### Which of the crystals of space group Pm has the wanted effective electron mass

Among 16 crystals of space group Pm, we look for one whose effective electron mass is 0.785 mₑ, allowing 0.030 mₑ. Each candidate's effective electron mass is calculated in turn using r2SCAN in VASP 6.6.1.

Each candidate has already had its minimum direct gap calculated, and these earlier results are summarised below.

| candidate | minimum direct gap (eV) |
|---|---|
| ZnCd2HgTe4 | 0.753 |
| Sc3Ga3In2N8 | 1.697 |
| Zr2HfSiO8 | 3.349 |
| Cd4TeSeS2 | 0.710 |
| WGeO5 | 1.656 |
| Si4GePbN8 | 2.078 |
| Zr3SiGe2N8 | 2.434 |
| Cs2Y2S3O | 2.395 |
| Al4Ga2As3P3 | 1.729 |
| MgZn2CdO4 | 1.194 |
| AlGa2As2P | 1.652 |
| Mg3Cd3Te4S2 | 1.281 |
| MgZnCd2Te4 | 1.489 |
| Pb4Te2SeS | 0.401 |
| ZrHf2SiO8 | 3.266 |
| YScInN3 | 1.700 |

Earlier results for crystals of space group Pm show that those with a larger minimum direct gap mostly have a larger effective electron mass, and we use this to guide the choice of the next candidate.

The first candidate is ZrHf2SiO8, whose effective electron mass comes out at 0.749 mₑ. As this falls short, the next choice is Zr2HfSiO8, whose minimum direct gap of 3.349 eV is larger, and its result is 0.767 mₑ. We have therefore found the crystal in question and can stop here.